Using the unnamed code with rVV10, we calculate the effective hole mass of 9 crystals of space group P3m1 one at a time, until one reaches 0.59 mₑ within 0.03 mₑ. Earlier calculations provide the band gap of every candidate, which we collect here.

```json
[
  {"candidate": "ScGeSnSbSe5", "band gap (eV)": 0.509},
  {"candidate": "ZnPbSe2", "band gap (eV)": 0.478},
  {"candidate": "ZnPbTe2", "band gap (eV)": 0.334},
  {"candidate": "WMo3Te7Se", "band gap (eV)": 0.486},
  {"candidate": "HgPbS2", "band gap (eV)": 0.516},
  {"candidate": "Pb3I5Br", "band gap (eV)": 1.946},
  {"candidate": "InGeSb3S7", "band gap (eV)": 0.553},
  {"candidate": "ScGeSnSbSeS4", "band gap (eV)": 0.651},
  {"candidate": "ScGe2SbS5", "band gap (eV)": 0.831}
]
```

The choice is guided by what earlier results show for crystals of space group P3m1. Within this group, a larger band gap mostly comes with a larger effective hole mass.

1. Our starting candidate is HgPbS2. Its effective hole mass turns out to be 0.67 mₑ.
2. The result is above the target. We therefore choose a candidate with a smaller band gap, namely ZnPbTe2 at 0.334 eV, and obtain 0.38 mₑ.
3. A linear estimate gives a band gap of about 0.466 eV. Among the remaining candidates, ZnPbSe2 comes closest at 0.478 eV. It gives 0.45 mₑ.
4. This is too low, so we turn to a crystal with a larger band gap: ScGeSnSbSe5, whose band gap is 0.509 eV. It gives 0.47 mₑ.

So the search ends without a match. Taking the results so far together with the rule that guided the search, the crystal we want should have a band gap between 0.509 eV and 0.516 eV, yet none of the candidates we have not tried falls in that range. The closest we came was HgPbS2, at 0.67 mₑ.